I searched for the pressure that gave V2O5 (I4/mmm) a density of 2.87 g/cm³ within 0.01 g/cm³, calculating each setting with PBE in VASP 6.6.1. Only the settings 0, 2.5, 5 and 10 GPa were available for runs, so I could not check anything in between.

The first run, at 0 GPa, gave 2.76 g/cm³.

With the result too low, I used the fact that pressure raises the density to pick the side of the next step. 2.5 GPa gave 2.82 g/cm³.

A straight line through the last two runs reached the target at about 4.6 GPa. The nearest available setting was 5 GPa, which gave 2.87 g/cm³.

That matched the target of 2.87 g/cm³ within the tolerance, so I stopped.